Using HSE06@PBE in GPAW, the minimum direct gap is calculated for one candidate after another, in order to find which of 9 crystals of three elements reaches 5.486 eV within 0.300 eV. The structures entering these calculations were taken from an earlier relaxation with PBEsol. The mean atomic mass is known for every candidate and is given in the following table.

| candidate | structure | mean atomic mass (u) |
|---|---|---|
| Rb2SiF6 | Fm-3m | 34.78 |
| MgCdSe2 | P-4m2 | 73.66 |
| KZnF3 | cubic perovskite | 32.29 |
| KBeSb | P6_3mc | 56.62 |
| LaGaO3 | cubic perovskite | 51.33 |
| GeSnO2 | P2_1/m | 55.83 |
| NaZnP | half-Heusler | 39.78 |
| ZnCd7Te8 | P3m1 | 117.07 |
| Ag3SbS3 | R3c | 77.36 |

The choice is guided by earlier results for crystals of three elements: where the mean atomic mass is higher, the minimum direct gap mostly takes a smaller value.

Starting with MgCdSe2, the calculated minimum direct gap is 2.378 eV. The result lies below the target. The next choice is therefore LaGaO3, whose mean atomic mass of 51.33 u is lower. Its result is 5.325 eV. This lies within the tolerance, and the crystal is accordingly the one sought.